A band gap of 6.9 eV, within 0.2 eV, is the target of this search among 14 crystals of three elements. For each candidate, the band gap is obtained from a separate PBE0@PBE calculation in GPAW. The geometries are those obtained from an earlier relaxation with r2SCAN. The candidates are listed below together with their mean atomic mass, which is known beforehand.

| candidate | structure | mean atomic mass (u) |
|---|---|---|
| Cd4TeSe3 | P-43m | 102 |
| NaNO2 | Imm2 | 17 |
| ZnCdTe2 | Pmn2_1 | 108 |
| HfSiO4 | I4_1md | 45 |
| ZnPbS2 | P-4m2 | 84 |
| K3SbSe4 | R3c | 69 |
| Zr3HfO8 | P1 | 48 |
| GeSn3O8 | Pmmm | 46 |
| AlGa4Sb5 | Imm2 | 91 |
| LaTaO4 | P-4m2 | 64 |
| GaInP2 | R3m | 62 |
| ZrSO | half-Heusler | 46 |
| RbAgO | I4/mmm | 70 |
| SiGeO4 | C2 | 27 |

Earlier results for crystals of three elements show that those with a higher mean atomic mass mostly have a smaller band gap. This is used to guide the choice of candidates.

The first candidate is Cd4TeSe3, for which a band gap of 2.0 eV is obtained.

The last result falls short of the target. A candidate with a lower mean atomic mass is therefore calculated: HfSiO4 (45 u), which yields 6.0 eV.

From the last two results, a linear estimate points to a mean atomic mass of roughly 32 u. Among those left, SiGeO4 is closest with 27 u. It returns 7.3 eV.

The search was ended at this stage. According to the guiding rule and the values computed so far, a mean atomic mass between 27 u and 45 u would be required. None of the untried candidates has a mean atomic mass in that range. The closest value, 7.3 eV, was obtained for SiGeO4.